Using PBEsol in Quantum ESPRESSO, we searched for the strain along [0001] under uniaxial stress giving a birefringence of 0.0617 for AlN (wurtzite), to within 0.0005. The available runs covered -1, 0, +1 and +2 % and no other settings.

We started at 0 %, which gave 0.0530. Too low, with no direction known from one run: the next run was at +1 % and gave 0.0569. From a straight line through the last two points, the target lay at about +2.2 %. The run at +2 %, the nearest setting, gave 0.0616. This was within the tolerance, and the search ended after three runs.

The following table records each run in the sequence in which it was performed.

```
strain (%)  birefringence, extraordinary less ordinary index
0                                                     0.0530
1                                                     0.0569
2                                                     0.0616
```